This search covers 9 crystals that contain antimony. The target is a volume per atom of 10.561 Å³, within 0.700 Å³, and each candidate gets its own MACE-MPA-0 run in MACE.

Known values of the mean atomic mass for the candidates:

```
candidate	mean atomic mass (u)
Ga2SbAs (R3m)	84.0
AlGa4Sb5 (I-4)	91.5
LaAl2SbO6 (P4/mmm)	41.1
Sc3Sb2S (P-3m1)	68.4
GaIn3Sb4 (P-43m)	112.7
K4NbSbO6 (P3)	38.9
ZnSb2 (Pa-3)	103.0
Ag12Sn3Sb (Pmm2)	110.8
NaSbO3 (Pnma)	38.5
```

Earlier results show a trend for crystals that contain antimony. A higher mean atomic mass usually comes with a larger volume per atom. We choose candidates with this in mind.

The search begins with ZnSb2. The result is 25.452 Å³. Since the result is too high, the next candidate has a lower mean atomic mass: LaAl2SbO6, at 41.1 u, giving 10.934 Å³. LaAl2SbO6 meets the target with 10.934 Å³. The search took two runs.